Picking a crystal by its formation energy from among crystals of four elements

The task: find among 11 crystals of four elements one whose formation energy is -2.82 eV/atom, within 0.09 eV/atom. I worked through the candidates one at a time with PBE in the unnamed code. I started from earlier calculations, which provide the mean nearest-neighbour distance of every candidate, as listed below.

```
candidate    structure  mean nearest-neighbour distance (Å)
K4TaSbO6            P3                                 2.21
Ba2Ti3PbO9        P3m1                                 2.04
In2GeTe2S2       I-4m2                                 2.68
LaScTa2S8           Cm                                 2.42
TaAlSn2O6       P4/mmm                                 2.08
Mg2Cd2TeSe3       P3m1                                 2.65
Zr2NbAl3N6        P3m1                                 2.12
Hf2Ge2PI          P4mm                                 2.74
IrRu7Si6Ge2         Pm                                 2.46
SrHgPBr           Pmm2                                 2.80
SrTi2SnO6          R32                                 2.10
```

Earlier results offer a useful hint for crystals of four elements. Those with a larger mean nearest-neighbour distance mostly also have a higher formation energy, so I chose with that in mind. I began with In2GeTe2S2 and got -0.17 eV/atom. Since the value is too high, I chose TaAlSn2O6, with a mean nearest-neighbour distance of 2.08 Å, which is smaller. The result is -2.10 eV/atom. The result is above the target, so I picked Ba2Ti3PbO9, whose mean nearest-neighbour distance is smaller at 2.04 Å. It gives -2.83 eV/atom. So this is the crystal the search was meant to find.